## Tuning the minimum direct gap of InP (zinc blende) by adjusting the shear strain between [001] and [110]

At what shear strain between [001] and [110] does the minimum direct gap of InP (zinc blende) reach 0.72 eV, to within 0.01 eV? Calculations with TM in VASP answer the question. Only certain settings are open to the calculations here, namely 0, +1.8, +3.6 and +5.4 %.

Starting at 0 %, we obtain 0.86 eV. The search began at an extreme setting, and the result came out too high. That leaves settings on one side only. Trying +3.6 % next gives 0.72 eV. The result is within the tolerance, so the search finishes after two runs.